To find a crystal with a minimum direct gap of 0.821 eV, within 0.200 eV, among 11 crystals of two elements, we calculate the minimum direct gap of the candidates one by one, with LDA in SIESTA 5.4.2. The geometry of each crystal comes from an earlier relaxation with PBEsol.

The following table shows the mean atomic mass, which is known for every candidate.

| candidate | structure | mean atomic mass (u) |
|---|---|---|
| GaN | wurtzite | 41.9 |
| AlN | rock salt | 20.5 |
| SiO2 | Pna2_1 | 20.0 |
| In2O3 | R3m | 55.5 |
| Ga2O3 | R-3c | 37.5 |
| Si3Ge | Cm | 39.2 |
| Al2O3 | R3m | 20.4 |
| Si9Ge | Cm | 32.5 |
| SiO2 | P3_121 | 20.0 |
| Ga2O3 | R3m | 37.5 |
| KF | rock salt | 29.0 |

Earlier results for crystals of two elements show that those with a higher mean atomic mass mostly have a smaller minimum direct gap, and this guides the choice.

First we calculate AlN and obtain 5.864 eV. The result exceeds the target. Next comes GaN, with a higher mean atomic mass of 41.9 u, and it gives 2.047 eV. We are above the target, so we move to a higher mean atomic mass and take In2O3 (55.5 u). The result is 0.829 eV. With this crystal the target of 0.821 eV is met, and the search ends after three runs.